The volume per atom of IrSb3 (Im-3) as a function of strain along [111] under uniaxial stress

The aim is to find the strain along [111] under uniaxial stress that brings the volume per atom of IrSb3 (Im-3) to 25.255 Å³, within 0.020 Å³. Each run is an r2SCAN calculation in VASP. For reference, the available settings are -1.6, -0.8, 0, +0.8 and +1.6 %, and no others.

The search starts at 0 %, with a result of 25.358 Å³. So far the result is too high, and stretching a crystal usually gives it more volume. The search therefore continues with −0.8 %, and the value becomes 25.265 Å³. This falls within the tolerance, so the search is complete.